Among 11 crystals of space group Fm-3m, the task is to find one with a bulk modulus of 210.79 GPa, within 7.00 GPa. Candidates were run with MACE-MPA-0 in MACE, one by one.

The volume per atom of each candidate is known from earlier calculations and listed below.

```
candidate,volume per atom (Å³)
Sr2HfFeO6,13.060
Mg2Sc6O,21.111
KYHf2O6,13.837
NaScTa2O6,12.639
Ba2ScBiO6,15.286
Li3Cd,18.661
LiRePb2O6,12.890
K2HfRuO6,13.111
Ti6AlSnC2,14.659
K2NaCrF6,15.289
Fe3W,12.417
```

The choice is guided by earlier results for crystals of space group Fm-3m. In these, crystals with a larger volume per atom mostly have a lower bulk modulus.

A first calculation for Li3Cd yields a bulk modulus of 18.71 GPa. That is too low, so a crystal with a smaller volume per atom comes next: Fe3W, with a volume per atom of 12.417 Å³. It gives 212.76 GPa. That settles it. This crystal is the one looked for, after two runs in total.